### A search for a set density of states near the Fermi level across crystals that contain titanium

Goal: pick, from 12 crystals that contain titanium, a crystal with a density of states near the Fermi level of 0.35 states/eV per atom within 0.03 states/eV per atom. The density of states near the Fermi level comes from PBEsol runs in GPAW, one candidate at a time. We have the mean atomic mass for all candidates in advance, as listed here.

```
candidate   structure  mean atomic mass (u)
Ba2TiTaO6       Fm-3m                    60
Ti2TaNbRu4     P4/mmm                    97
ZrTiInC         P-6m2                    66
TiInAgPd        F-43m                    94
Ti2CuW2            Cm                   105
TiAlCoCu         P4mm                    49
TiIr2W         P4/mmm                   154
La2TiCuS6       Fm-3m                    58
TiGe         P6_3/mmc                    60
TiTaNb2          P4mm                   104
ScTiInC         P-6m2                    55
Ti2CS        P6_3/mmc                    35
```

The choice draws on earlier results for crystals that contain titanium: where the mean atomic mass is higher, the density of states near the Fermi level is mostly higher as well. Starting with Ti2CuW2, we obtain 1.03 states/eV per atom. To bring the value down, we pick a crystal with a lower mean atomic mass, TiAlCoCu at 49 u. It gives 0.70 states/eV per atom. The result exceeds the target. We move to a lower mean atomic mass and take Ti2CS (35 u), which yields 0.25 states/eV per atom. After three runs, the search stops with no hit. The rule that guides it points to a mean atomic mass from 35 u to 49 u, and the remaining candidates all lie outside that window. Ti2CS comes closest, with 0.25 states/eV per atom.